For 15 crystals that contain aluminium, PBE0@PBE calculations in GPAW 26.7.0 determine the minimum direct gap one crystal at a time until one matches 8.419 eV within 0.300 eV. All structures use geometries that PBE relaxed beforehand. The mean atomic mass is available in advance for every candidate and appears in the table below.

```
candidate    structure  mean atomic mass (u)
Al2O3             R-3c                  20.4
Al2GaP3             Cm                  36.1
Al3SbAs2O12         C2                  30.3
Al2SbAs            R3m                  62.7
LaAl2BiO6        I-42m                  49.8
AlN          rock salt                  20.5
Al2GaP3          I-4m2                  36.1
LaYAl2O6         I-42m                  37.8
YAlO3           I4/mcm                  32.8
AlGa2P2N          Imm2                  40.4
Al3BP4              Cm                  27.0
Al2GaInP4        P-4m2                  45.3
YAl2InN4          P3m1                  39.2
CaAlF5            C2/c                  23.2
Al5GaAs3P3          Cm                  43.5
```

Among crystals that contain aluminium, a higher mean atomic mass mostly goes with a smaller minimum direct gap, according to earlier results. The search uses this to pick candidates.

First, we calculate YAl2InN4 and obtain 3.125 eV.

Too low, so we choose AlN, whose mean atomic mass is lower at 20.5 u. Its result is 7.431 eV.

That is too low, so the next candidate has a lower mean atomic mass: Al2O3, at 20.4 u. It gives 8.389 eV.

With this result inside the tolerance, the search is complete.